We have been working through 11 crystals of space group P4/mmm to find one with a density of states near the Fermi level of 0.315 states/eV per atom, within 0.040 states/eV per atom, by calculating the density of states near the Fermi level of each candidate in turn with r2SCAN in Quantum ESPRESSO. All calculations start from structures that had previously been relaxed with PBE.

The following table lists the candidates together with their mean atomic mass, known in advance.

```
candidate,mean atomic mass (u)
TiPtSi2,75
TaNbPt6,181
Zn2NiPd,74
Sr2TiTaO6,50
TiNiSi2,41
RhRe,145
IrRu,147
TiPdSi2,53
NiPd,83
VZn2Al,52
MnAl,41
```

Among crystals of space group P4/mmm, a higher mean atomic mass has generally gone together with a higher density of states near the Fermi level in earlier results, so the search was steered accordingly.

1. Our starting point was Sr2TiTaO6, for which the calculation gave 0.210 states/eV per atom.
2. That was lower than wanted, so the search continued with TiPdSi2, which has a higher mean atomic mass at 53 u. Its result was 0.465 states/eV per atom.
3. With the value above the target, we moved to VZn2Al, whose mean atomic mass of 52 u is lower, and found 0.307 states/eV per atom.

That matches the target of 0.315 states/eV per atom, and the search was complete.